# Selection of crystals that contain tantalum by formation energy

This memo describes a search among 9 crystals that contain tantalum for one with a formation energy of −1.0736 eV/atom, within 0.0900 eV/atom. Candidates are calculated one by one with rSCAN in VASP 6.6.1. For each candidate, the mean nearest-neighbour distance is already known from previous calculations and is listed below.

| candidate | structure | mean nearest-neighbour distance (Å) |
|---|---|---|
| TaSi2B | P3m1 | 2.28 |
| TaNb2N3 | R32 | 2.23 |
| TaRu | CsCl type | 2.73 |
| TaNbMo2 | P4/mmm | 2.78 |
| Ta4WN5 | P-6m2 | 2.21 |
| TaAlSn2O6 | P4/mmm | 2.06 |
| TaW2 | I4/mmm | 2.75 |
| Ta2NbP3 | P-3m1 | 2.52 |
| LiTa2AgO6 | R3 | 2.00 |

Earlier results for crystals that contain tantalum show that those with a larger mean nearest-neighbour distance mostly have a higher formation energy. This guides the choice of the next candidate.

The initial candidate is TaSi2B, which gives 0.0962 eV/atom. To lower the result, the next crystal has a smaller mean nearest-neighbour distance: LiTa2AgO6, at 2.00 Å. Its calculation gives −2.6040 eV/atom. A linear estimate from the last two results places the target near a mean nearest-neighbour distance of 2.16 Å. The closest remaining candidate is Ta4WN5, at 2.21 Å. Its result is −1.1324 eV/atom. This is the crystal in question, and no further candidates are examined.